Here we go through 11 crystals of space group P4mm that contain oxygen, calculating the formation energy of one at a time with r2SCAN in GPAW, until one reaches -2.1284 eV/atom within 0.0500 eV/atom. From earlier calculations, the candidates have the following volumes per atom.

```
candidate  volume per atom (Å³)
WMoO6                      14.0
BaSrPb2O6                  15.5
Sr2ZrTiO6                  13.2
PbTiO3                     13.2
CaHfPb2O6                  14.7
ZrSnPb2O6                  14.1
BaTiO3                     13.1
ZrSnO3                     14.4
CaTiPb2O6                  14.1
MgTiO3                     12.4
HfTiPb2O6                  13.6
```

Earlier work on crystals of space group P4mm that contain oxygen shows that their formation energies mostly grow with their volumes per atom, so the volume per atom of a candidate is a fair guide to its formation energy. Our first choice is WMoO6, with a result of -2.1814 eV/atom. This is too low, so we go to a crystal with a larger volume per atom: CaTiPb2O6, whose volume per atom is 14.1 Å³. It gives -2.1721 eV/atom. This crystal is the one we were looking for.